Zn3In2S6 (P3m1): adjusting the biaxial strain in the (0001) plane to reach a given density

We want to know the biaxial strain in the (0001) plane for which the density of Zn3In2S6 (P3m1) comes to 4.26 g/cm³ within 0.01 g/cm³. Calculations with PBE+D3(BJ), carried out in VASP 6.6.1, will tell us. Only 0, +1.2, +2.4 and +3.6 % are available as settings for the runs, and any answer must be chosen from among them.

At 0 %, where we start, the calculation gives 4.37 g/cm³. Since the value is too high and stretching a crystal usually lowers its density, there is no need to test settings on the other side. The next run, at +2.4 %, produces 4.26 g/cm³. That is close enough to the target of 4.26 g/cm³, and the search stops after two runs.